Screening crystals of three elements for a specified elastic constant C13

Among 10 crystals of three elements, we seek an elastic constant C13 of 128.26 GPa, allowing a deviation of 5.00 GPa. Calculations with PET-OMAD-S in UPET 0.3.1 proceed one candidate at a time. The following table gives, for every candidate, the volume per atom known from earlier calculations.

```
candidate  structure  volume per atom (Å³)
Cu4SbAs         P4mm                 14.80
Ga3Bi2Sb        P3m1                 30.58
NbVC2            R3m                 12.49
TiRu2Mo       P4/mmm                 14.21
Hf2AlC          R-3m                 16.29
Zn2CdSe3        P3m1                 24.22
Zr3Si3N8         P-6                 13.49
Al3NiCu2      P4/mmm                 12.46
CdPdF6           R-3                 13.70
Al3InP4          R3m                 21.62
```

The choice of the next candidate follows a trend seen in earlier results for crystals of three elements: a larger volume per atom mostly comes with a lower elastic constant C13.

We begin with Zn2CdSe3, which gives 37.00 GPa. Since the result falls short of the target, the next candidate has a smaller volume per atom. We take Cu4SbAs (14.80 Å³) and find 87.87 GPa. The value lies below the target. We therefore choose Al3NiCu2, with a smaller volume per atom of 12.46 Å³, and obtain 125.53 GPa. Here the result agrees with the target of 128.26 GPa, which identifies this crystal as the one sought.